The search covers 12 crystals that contain oxygen. Sought: a formation energy of -1.5227 eV/atom within 0.0500 eV/atom, calculated with BLYP+D3(BJ) in SIESTA, one candidate per run.

Mean nearest-neighbour distance of each candidate, from earlier calculations:

| candidate | structure | mean nearest-neighbour distance (Å) |
|---|---|---|
| MgGeO3 | R-3 | 1.92 |
| Sr6SiGeO2 | Imm2 | 2.65 |
| ZnSiO3 | R3c | 1.84 |
| Mg2SiGeO6 | R3 | 1.87 |
| Sr6GeSnO2 | Imm2 | 2.69 |
| SiO2 | P6_222 | 1.63 |
| Sr6GeCO2 | Imm2 | 2.59 |
| SiO2 | I4_1/amd | 1.78 |
| CuSiO3 | R3c | 1.83 |
| GaInCu2O4 | P-6m2 | 1.93 |
| SiO2 | C2 | 1.64 |
| CdSiO3 | R-3c | 1.92 |

For crystals that contain oxygen, mean nearest-neighbour distance and formation energy have mostly risen together in earlier results: a larger mean nearest-neighbour distance, a higher formation energy. Candidates are picked accordingly. The first candidate, SiO2 (P6_222), gives -2.7300 eV/atom. Being below the target, this result points to a crystal with a larger mean nearest-neighbour distance. Sr6GeCO2, whose mean nearest-neighbour distance is 2.59 Å, gives -1.5092 eV/atom. That matches the target within tolerance. The search ends with this crystal.